A worked example: biaxial strain in the (010) plane and the volume per atom of W2MoSi6 (C222)

Here we search for one setting. What biaxial strain in the (010) plane brings the volume per atom of W2MoSi6 (C222) to 12.76 Å³? We accept any result within 0.03 Å³. The runs use GPAW with PBEsol. We can only run the calculation at a fixed set of settings. These are -3, -2, -1 and 0 %.

Run one, at 0 %, gives 13.33 Å³. Physics tells us that stretching a crystal usually gives it more volume. The value is too high, so we step to -1 %. The result is 13.13 Å³.

From a straight line through the last two results, we expect the target near -2.9 %. The nearest setting on offer is -3 %. There we get 12.77 Å³. This is close enough to the target of 12.76 Å³. We stop here.